Screening crystals of space group P3m1 by elastic constant C33

This section searches 12 crystals of space group P3m1 for an elastic constant C33 of 717 GPa within 10 GPa. Each candidate is calculated in turn with PET-OMat-S in UPET 0.3.1.

Previous calculations already determine the volume per atom for every candidate, which the table summarises.

| candidate | volume per atom (Å³) |
|---|---|
| TaNb2CN2 | 11.26 |
| Ta3Co2NiSi3 | 15.18 |
| AlGa2As3 | 23.72 |
| Si2Sn3C3 | 17.67 |
| Al2In4Sb3As3 | 30.90 |
| Al6NiPt3 | 15.71 |
| Al2CS | 15.70 |
| TiGe3C4 | 12.52 |
| Fe3Ni2Rh | 12.04 |
| Si7PbC8 | 11.37 |
| GaIn5Sb6 | 35.51 |
| In2Ni2Pd | 16.93 |

For crystals of space group P3m1, earlier results link a larger volume per atom to a mostly lower elastic constant C33, and the search relies on this link.

1. Our first calculation, for AlGa2As3, gives an elastic constant C33 of 128 GPa.
2. The result is too low. A smaller volume per atom points to TaNb2CN2, with 11.26 Å³, and the calculation gives 716 GPa.

This crystal is the one the search looks for, so it ends here.